### Finding a crystal with a set surface energy among films with (110) faces that contain indium

This search covers 8 films with (110) faces that contain indium. It looks for a surface energy of 0.51 J/m², within 0.01 J/m². Each run is a SevenNet-l3i5 calculation in SevenNet for a single candidate.

Input data: the mean nearest-neighbour distance of each candidate, from earlier calculations.

\begin{tabular}{lrrr}
\hline
candidate & crystal structure & film & mean nearest-neighbour distance (Å) \\
\hline
In2Ge2O7(110) & C2/m & 16.0 Å & 1.8405 \\
AlGaInP3(110) & C222\_1 & 5.3 Å & 2.3956 \\
AlInP2(110) & Pmc2\_1 & 10.4 Å & 2.4008 \\
In2Si2O7(110) & C2/m & 10.5 Å & 1.7359 \\
Li2LuIn(110) & Heusler & 4.8 Å & 2.9728 \\
GaInP2(110) & I-42d & 8.0 Å & 2.4072 \\
Li3In(110) & Fm-3m & 7.0 Å & 2.7469 \\
Sc3In2N5(110) & I4/mmm & 6.8 Å & 2.2370 \\
\hline
\end{tabular}

Earlier results for films with (110) faces that contain indium show a trend. Those with a larger mean nearest-neighbour distance mostly have a lower surface energy. This guides the choice of candidates.

The first candidate is In2Si2O7(110). Its surface energy comes out as 0.78 J/m². The value lies above the target. So the next candidate should have a larger mean nearest-neighbour distance. Li3In(110) is chosen, at 2.7469 Å. Its result is 0.51 J/m². The tolerance is met. This crystal is the result of the search.